**Search over pressure for a target volume per atom in TiRuO4 (P2_1/c)**

At which pressure does TiRuO4 (P2_1/c) reach a volume per atom of 9.796 Å³, to within 0.020 Å³? This is settled by MACE-MPA-0 calculations run in MACE 0.3.16. Only 0, 2.5, 5 and 10 GPa are available as settings for the runs.

First run at 0 GPa: 9.991 Å³.

Because pressure lowers the volume per atom, a value that is too high means stepping toward 2.5 GPa. Result: 9.893 Å³.

From the last two runs, a linear estimate gives roughly 5.0 GPa. The closest setting that can be run is 5 GPa, and it yields 9.799 Å³.

Close enough to 9.796 Å³. Done after three runs.